This section searches 10 crystals that contain tin for a longitudinal speed of sound of 2.9 km/s, within 0.1 km/s. Calculations are done individually with SevenNet, using SevenNet-l3i5.

Values of volume per atom for each candidate, from earlier calculations, are listed below.

```
candidate   structure  volume per atom (Å³)
BaHf2SnO6      P4/mmm                  14.5
CuAgAu2Sn4       P2/m                  22.7
Ag3Au5Sn8        C2/m                  23.8
CdSnO3            R32                  13.5
CoSn        CsCl type                  15.7
HgSiSnO           R3m                  23.9
Hf2Sn3O10        R-3m                  11.3
BaSrTiSnO6        I-4                  13.5
ZrSnS4             Pc                  21.2
Mg4SnPbO8       F-43m                  12.0
```

Among crystals that contain tin, a larger volume per atom has mostly been found together with a lower longitudinal speed of sound in earlier results. This trend is used to select candidates.

1. First run: CuAgAu2Sn4, with a longitudinal speed of sound of 3.1 km/s.
2. Too high. Moving to a larger volume per atom, the next run is Ag3Au5Sn8 (volume per atom 23.8 Å³), with a result of 2.9 km/s.

The result matches the target, which identifies this crystal as the one sought and ends the search.